Choice of a crystal among crystals that contain cobalt by band gap on the k-point mesh

A band gap on the k-point mesh of 3.1 eV, within 0.1 eV, is the target for a search among 13 crystals that contain cobalt. The calculations use PBE+U in VASP, one candidate after another. Gaps under 0.1 eV are given as zero.

The mean atomic mass of the candidates, known in advance, is listed below.

```
candidate           mean atomic mass (u)
Li2CoC2O6 (Fdd2)                   17.53
GdCo9Si4 (I4/mcm)                  57.14
K4Co2NiO6 (C2/m)                   33.00
Sr4NbCoO8 (Cmmm)                   45.02
SrEu2Co6P6 (Immm)                  62.07
GdCo2SiC (Cmcm)                    63.04
Rb2FeCoF6 (Fm-3m)                  39.97
K2Co2Si2O7 (P-31m)                 28.02
CoSb2O4 (P4_2/mbc)                 52.35
LiV3CoO8 (C2/m)                    26.67
KNaCoO2 (Cccm)                     30.60
Gd4AlCo (F-43m)                   119.15
Ca3CoO4F (I4/mcm)                  29.13
```

Earlier results for crystals that contain cobalt show that those with a higher mean atomic mass mostly have a smaller band gap on the k-point mesh. This guides the choice among the candidates.

The first candidate is K4Co2NiO6, with a band gap on the k-point mesh of 1.8 eV. This is too low, so the next candidate has a lower mean atomic mass: Li2CoC2O6, at 17.53 u. It gives 3.1 eV. This crystal meets the target of 3.1 eV within the tolerance and is the one that was looked for.